Finding the pressure that gives H4C8N (P-1) a chosen lattice parameter c

For H4C8N (P-1), we search for the pressure that brings the lattice parameter c to 8.97 Å, allowing a deviation of 0.01 Å. All runs use HSE06+D3 in VASP. Only the following settings are available for runs: 0, 0.5, 1, 1.5 and 2 GPa.

The run at 0 GPa comes first and gives 9.05 Å.

Because pressure usually shortens the lattice parameters, a result that is too high points toward 0.5 GPa. Running at 0.5 GPa, we obtain 8.97 Å.

The value falls within the tolerance, so no further runs are needed. In all, the search took two runs.